At which biaxial strain in the (001) plane does Al2GaAs2P (Cm) attain a band gap of 2.02 eV within 0.01 eV? I address this question with HSE06 in VASP. All structures were relaxed with PBEsol prior to the calculations reported here. The settings available to me were -2.25, -1.5, -0.75 and 0 %, and I have no results in between.

I start at 0 % and obtain 2.10 eV. My first result, obtained at one limit of the settings, exceeded the target. With only one direction left to explore, I ran -0.75 % next and obtained 2.03 eV. This is close enough to 2.02 eV to meet the tolerance, and I stopped there.